## On the pressure at which RuSn2 (I4/mcm) attains a prescribed lattice parameter a

We seek the pressure at which RuSn2 (I4/mcm) attains a lattice parameter a of 6.260 Å, within 0.010 Å, using r2SCAN calculations in VASP. Calculations are, however, available only at 0, 5, 10, 15 and 20 GPa, so the answer must be drawn from these settings alone.

A first calculation at 15 GPa produces 6.203 Å.

Because pressure usually shortens the lattice parameters, a value that is too low indicates which side of the range to explore. The next run, at 5 GPa, yields 6.316 Å.

A straight line through the last two runs reaches the target at about 10.0 GPa. The nearest available setting is 10 GPa, which gives 6.256 Å.

This agrees with the target of 6.260 Å to within the tolerance, and the search ends after three runs.